# Identifying a crystal with a prescribed volume per atom among crystals of two elements

Calculations with LDA-PW92 in ABACUS 3.10.1 are used to find, among 10 crystals of two elements, a crystal with a volume per atom of 9.6 Å³, within 0.8 Å³. The candidates are treated one at a time.

The mean atomic mass of each candidate is already known and is listed in the following table.

| candidate | structure | mean atomic mass (u) |
|---|---|---|
| SiC | zinc blende | 20.0 |
| PbTe | rock salt | 167.4 |
| BN | zinc blende | 12.4 |
| GaN | wurtzite | 41.9 |
| FeO | rock salt | 35.9 |
| ZrS2 | CdI2 type | 51.8 |
| HgS | zinc blende | 116.3 |
| KCl | rock salt | 37.3 |
| GaSb | zinc blende | 95.7 |
| CdS | zinc blende | 72.2 |

In selecting candidates, use is made of the observation, based on earlier results for crystals of two elements, that a higher mean atomic mass is mostly associated with a larger volume per atom.

1. The search begins with BN, for which the calculation gives 5.7 Å³.
2. To raise the result, a candidate with a higher mean atomic mass is selected, namely FeO (35.9 u). It yields 9.2 Å³.

The deviation from the target lies within the tolerance. This crystal is accordingly the one sought, found after two runs.